The task is to find, among 14 crystals of space group P4mm that contain oxygen, one with a formation energy of -2.70 eV/atom, within 0.09 eV/atom. Candidates are calculated one by one with MACE-MPA-0+D3(BJ) in MACE. Earlier calculations give the volume per atom for each candidate. The values are listed below.

```
candidate       volume per atom (Å³)
BaCaTi2O6                     12.408
ZrHfPb2O6                     14.614
KYTaBiO6                      15.214
LiBiO2                        14.370
ZnSnO2                        16.503
SrCaHf2O6                     13.938
KYTaInO6                      13.527
Ba2Sr2ZrHf3O12                14.434
SrTiO3                        12.051
CdPb3O4                       19.225
Zn3Pb5O8                      18.233
SrCaTi2O6                     11.843
BaSrZrSnO6                    14.426
SrCaZr2O6                     14.629
```

We rely on a trend seen in crystals of space group P4mm that contain oxygen. There, the formation energy is mostly higher when the volume per atom is larger. The trend applies only to crystals of space group P4mm that contain oxygen.

For the first candidate, SrCaTi2O6, the formation energy is -3.35 eV/atom. Too low. Next comes KYTaInO6, whose volume per atom is larger at 13.527 Å³. Its result is -2.70 eV/atom. This crystal meets the target. No further candidates are needed.